The pressure required for a prescribed change in volume per atom in NaNbSO2 (P4/mmm)

At which pressure does NaNbSO2 (P4/mmm) attain a change in volume per atom of -7.63 % within 0.60 %? I address this question with SevenNet-0 in SevenNet. Only the settings 5, 10, 15 and 20 GPa could be computed, so the answer has to be chosen from among them.

My first run, at 15 GPa, gives -9.24 %.

Since the result is too low and one run does not indicate the direction, I add a run at 10 GPa, which gives -6.27 %. I could not find a setting that reaches -7.63 % within the tolerance. The neighbouring settings 10 GPa and 15 GPa bracket the target, yet both miss it. I report 10 GPa as the closest, at -6.27 %, and a straight line between the two results crosses the target at roughly 12.3 GPa.